### Screening films with (001) faces for a target density of states near the Fermi level

The question is which of 13 films with (001) faces has a density of states near the Fermi level of 0.99 states/eV per atom, within 0.04 states/eV per atom. The density of states near the Fermi level is calculated for one candidate at a time with PBE in Quantum ESPRESSO 7.5.

Values of mean nearest-neighbour distance known from earlier calculations are listed below for each candidate:

```json
[
  {"candidate": "HfVPb(001)", "crystal structure": "–", "film": "7 Å, Pb at the surface", "mean nearest-neighbour distance (Å)": 2.830},
  {"candidate": "Cu2Ir(001)", "crystal structure": "–", "film": "11 Å, Ir at the surface", "mean nearest-neighbour distance (Å)": 2.572},
  {"candidate": "WMo2(001)", "crystal structure": "Fmmm", "film": "6.7 Å", "mean nearest-neighbour distance (Å)": 2.680},
  {"candidate": "TiSi2(001)", "crystal structure": "Cmcm", "film": "7.2 Å", "mean nearest-neighbour distance (Å)": 2.466},
  {"candidate": "HfTiSi4(001)", "crystal structure": "–", "film": "9 Å, Hf at the surface", "mean nearest-neighbour distance (Å)": 2.585},
  {"candidate": "Ni2Ag3(001)", "crystal structure": "–", "film": "10 Å, Ni at the surface", "mean nearest-neighbour distance (Å)": 2.703},
  {"candidate": "ZrTi2N3(001)", "crystal structure": "Immm", "film": "13.9 Å", "mean nearest-neighbour distance (Å)": 2.113},
  {"candidate": "ScSn2S3(001)", "crystal structure": "–", "film": "8 Å, Sn at the surface", "mean nearest-neighbour distance (Å)": 2.672},
  {"candidate": "Ti2N(001)", "crystal structure": "I4_1/amd", "film": "11.1 Å", "mean nearest-neighbour distance (Å)": 2.057},
  {"candidate": "RhSe2(001)", "crystal structure": "Pa-3", "film": "12.2 Å", "mean nearest-neighbour distance (Å)": 2.485},
  {"candidate": "In2B(001)", "crystal structure": "Pnnm", "film": "5.7 Å", "mean nearest-neighbour distance (Å)": 2.301},
  {"candidate": "HfTi4N5(001)", "crystal structure": "Immm", "film": "15.3 Å", "mean nearest-neighbour distance (Å)": 2.084},
  {"candidate": "Cu2Sb(001)", "crystal structure": "–", "film": "12 Å, Sb at the surface", "mean nearest-neighbour distance (Å)": 2.615}
]
```

Since earlier results for films with (001) faces show that a higher density of states near the Fermi level is mostly found together with a larger mean nearest-neighbour distance, the candidates were chosen accordingly. The search begins with Ti2N(001). Its density of states near the Fermi level comes out as 0.63 states/eV per atom. To bring the result up, In2B(001) was tried, having a larger mean nearest-neighbour distance of 2.301 Å. It gives 0.36 states/eV per atom. For In2B(001), the result went the wrong way despite its mean nearest-neighbour distance. Other factors besides mean nearest-neighbour distance clearly play a part, so further candidates are calculated. As the result is below the target, ScSn2S3(001) was chosen next for its larger mean nearest-neighbour distance (2.672 Å). This gives 0.49 states/eV per atom. The value is too low. A candidate with a larger mean nearest-neighbour distance, HfVPb(001) at 2.830 Å, was calculated next and yields 1.48 states/eV per atom. A straight line through the last two results puts the target at a mean nearest-neighbour distance of about 2.752 Å. Of the remaining candidates, Ni2Ag3(001) comes nearest (2.703 Å), and it gives 1.67 states/eV per atom. The result for Ni2Ag3(001) moved away from the target, against the rule of thumb, so mean nearest-neighbour distance is evidently not all that matters. The search is continued. To bring the result down, WMo2(001) was tried, having a smaller mean nearest-neighbour distance of 2.680 Å. It gives 0.99 states/eV per atom. With the target of 0.99 states/eV per atom matched within tolerance, the search ends at this crystal after six runs.